### Searching among crystals of space group R3m for a given effective hole mass

Which of 8 crystals of space group R3m has an effective hole mass of 0.119 mₑ, within 0.010 mₑ? We calculate the effective hole mass for one candidate at a time, using PBEsol+D3 in GPAW. The minimum direct gap of each candidate has been calculated before. These results are collected below.

```
candidate  minimum direct gap (eV)
AlGaAsP                      1.246
GaInS2                       0.915
Ga2PBr                       1.318
LiGaS2                       1.551
In2SeS                       0.496
Al2SeS                       2.339
AlGaSbAs                     0.483
Al2PBr                       0.764
```

For crystals of space group R3m, earlier results suggest a pattern. Where the minimum direct gap is larger, the effective hole mass is mostly larger as well. We let this guide the search.

The search opens with GaInS2, whose effective hole mass turns out to be 0.271 mₑ.

The value is above the target. We therefore choose AlGaSbAs, which has a smaller minimum direct gap of 0.483 eV, and obtain 0.125 mₑ.

That is close enough to 0.119 mₑ, and the search ends with this crystal.